A crystal with a minimum direct gap of 3.15 eV, within a tolerance of 0.07 eV, is sought among 14 crystals that contain niobium. Calculations are performed one crystal at a time, with LDA in FLEUR. All structures were relaxed beforehand with PBEsol, and these geometries were kept for the present calculations.

The mean atomic mass of each candidate is already known and is listed below.

```
candidate  structure  mean atomic mass (u)
Ba2LaNbO6      Fm-3m                    60
LiNbO3           R3c                    30
LuNbO4         P-4m2                    55
Li2TaNbO6        R-3                    38
Ba2ScNbO6      Fm-3m                    51
NbBiO4          Cmmm                    61
LiNbO3          R-3c                    30
LaNbPb2O6      Fm-3m                    74
Ba2NbAlO6      Fm-3m                    49
KLiNb2O6          R3                    33
ScNbPb2O6     P4/mmm                    65
K2TaNbO6        P4mm                    45
NaLiNb2O6         R3                    31
LuNbSi2O8      I-4m2                    38
```

In earlier results for crystals that contain niobium, the mean atomic mass and the minimum direct gap mostly move in opposite directions: a higher mean atomic mass goes with a smaller minimum direct gap. This trend is used in selecting the next candidate.

A first calculation for LaNbPb2O6 gave a minimum direct gap of 1.54 eV. Being below the target, the result points to a lower mean atomic mass. For K2TaNbO6 (mean atomic mass 45 u), the calculation gave 1.81 eV. To bring the value up, the next pick had a lower mean atomic mass. It was LiNbO3 (R3c), whose mean atomic mass was 30 u, and the result was 3.49 eV. Joining the last two results by a straight line, the target corresponds to a mean atomic mass of approximately 33 u. The calculation for KLiNb2O6, the nearest remaining candidate at 33 u, gave 2.73 eV. A straight line through the last two results put the target at a mean atomic mass of about 31 u. Of the remaining candidates, NaLiNb2O6 came nearest (31 u) and gave 3.18 eV. The result lies within the tolerance, and the crystal is taken as the one that was looked for.